Target: a band gap of 2.599 eV for ScAlGa2N4 (P3m1), with a tolerance of 0.030 eV. The setting to vary is the pressure, and the calculations use WC in GPAW. The settings available for the runs are 0, 4, 8 and 16 GPa, and no others.

Run one is at 16 GPa. It gives 2.962 eV. The value from the first run, made at the extreme setting, is too high. With only one direction left, we take 8 GPa next. The result is 2.720 eV. A linear estimate based on the last two runs gives 4.0 GPa. Next is 4 GPa, the closest available setting, with a result of 2.586 eV. That is within the tolerance, and the search ends after three runs.